# Ag (fcc): setting the Debye temperature by share of Ag replaced by Au

The question is which share of Ag replaced by Au brings the Debye temperature of Ag (fcc) to 197.8 K, within 3.0 K. Calculations with EAM in LAMMPS answer it. Runs are possible only at 0, 25, 50, 75 and 100 %.

The first run, at 75 %, gives 179.8 K.

The value falls short of the target. One run cannot show which way to go. A second run at 50 % gives 198.6 K.

This is within the tolerance. The search ends.